# Adjustment of strain along [100] under uniaxial stress to reach a chosen density for Ga2In2AsP3 (Pmm2)

This section determines the strain along [100] under uniaxial stress at which the density of Ga2In2AsP3 (Pmm2) reaches 4.736 g/cm³, within 0.004 g/cm³. The answer is obtained from PET-OMAD-S calculations in UPET. The available runs are restricted to the settings -2, -1, 0, +1 and +2 %.

At 0 %, the first run yields 4.779 g/cm³.

It is known that stretching a crystal usually lowers its density. With the present value too high, the appropriate next setting is +1 %, and it gives 4.757 g/cm³.

The last two results, joined by a straight line, reach the target at roughly +2.0 %. At +2 %, the nearest available setting, the result is 4.736 g/cm³.

This lies within the tolerance, and the search is complete after three runs.